Let us find the share of Zr replaced by Si at which La4Zr3O12 (R-3) reaches a lattice parameter a of 5.644 Å, to within 0.030 Å. We try settings one at a time, calculating each with VASP 6.6.1 at the PBEsol level. For this exercise, a calculation can be done at 0, 33.3, 66.7 and 100 %, but not in between or beyond these values.

As a starting point we take 0 %, which gives 5.805 Å. We began at one end of the range and got a value above the target. The search can only continue in one direction now. Trying 33.3 % gives 5.630 Å. This is within the tolerance, so the search ends here. If we interpolate between the runs, the value 5.644 Å itself lies at about 30.6 %.